At which strain along [100] under uniaxial stress does ZnPbO2 (P4mm) have a uniaxial stress of -0.16 GPa? We accept a deviation of 0.02 GPa. The calculations use rev-vdW-DF2 in VASP. The available settings are -2, -1, +1 and +2 %. No other values can be used.

We start at -1 %. The result is -0.05 GPa.

The current value is too high. Because more stretching needs more tensile stress, the next setting is -2 %. This run gives -0.16 GPa. This is within the tolerance, so the search ends.